The aim is to identify which of 9 crystals of space group Amm2 that contain boron has a bulk modulus of 255 GPa, to within 8 GPa. The bulk modulus is calculated with SevenNet-l3i5 in SevenNet 0.13.0, one candidate at a time.

Previous calculations have established the formation energy of each candidate. The table below presents these values.

| candidate | formation energy (eV/atom) |
|---|---|
| FeCoB2 | -0.4027 |
| CoNi2B3 | -0.2954 |
| Rh3OsB8 | -0.2662 |
| CsB3C5 | 0.0700 |
| Fe3OsB8 | -0.2296 |
| RbB3C5 | 0.0766 |
| Fe2WB3 | -0.3763 |
| KB3C5 | 0.0732 |
| Lu2AlGaB8 | -0.4197 |

For crystals of space group Amm2 that contain boron, previous results suggest that the formation energy and the bulk modulus tend to move in opposite directions: those with a higher formation energy mostly have a lower bulk modulus. This serves as a guide in the present search.

1. The first candidate is KB3C5, with a bulk modulus of 86 GPa.
2. This value is too low, so a crystal with a lower formation energy is considered next: Rh3OsB8, whose formation energy is -0.2662 eV/atom. It gives 283 GPa.
3. Linear estimation from the two latest results indicates a formation energy of about -0.2180 eV/atom. Of those remaining, Fe3OsB8 (-0.2296 eV/atom) is the nearest, and it gives 244 GPa.

After three runs, the search ends without a match. The results so far, read together with the rule that guided the search, place the wanted crystal at a formation energy between -0.2662 eV/atom and -0.2296 eV/atom. However, none of the remaining candidates falls within this interval. The closest result was that of Fe3OsB8, at 244 GPa, against a target of 255 GPa.